Mg3Zn2CdO6 (Pm): the strain along [010] under uniaxial stress that gives the wanted volume per atom

The strain along [010] under uniaxial stress at which the volume per atom of Mg3Zn2CdO6 (Pm) reaches 12.245 Å³, within 0.005 Å³, is sought by calculations with PET-MAD-S 1.6+D3(BJ) in UPET 0.3.1. Calculations are available for -2.4, -1.6, -0.8 and 0 % only.

A first run at 0 % gives 12.350 Å³. The result is too high, and stretching a crystal usually gives it more volume. The next setting is therefore -0.8 %, for which 12.317 Å³ is obtained. Linear estimation from the last two results gives about -2.55 %. At -2.4 %, the nearest setting available, 12.248 Å³ is obtained. This is within the tolerance, and the search is ended.